We want to find the biaxial strain in the (001) plane at which the phonon-limited resistivity at 300 K of ScAs (rock salt) reaches 16.2 μΩ cm, within 0.3 μΩ cm. We answer this with calculations using r2SCAN in the unnamed plane-wave code. Only the following settings are possible for the runs: -2, -1, 0, +1 and +2 %.

At 0 %, the first run gives 17.4 μΩ cm. The value is too high. With only one run, we do not know which direction helps. We try -1 % next and get 16.1 μΩ cm. This is within the tolerance, and the search is finished.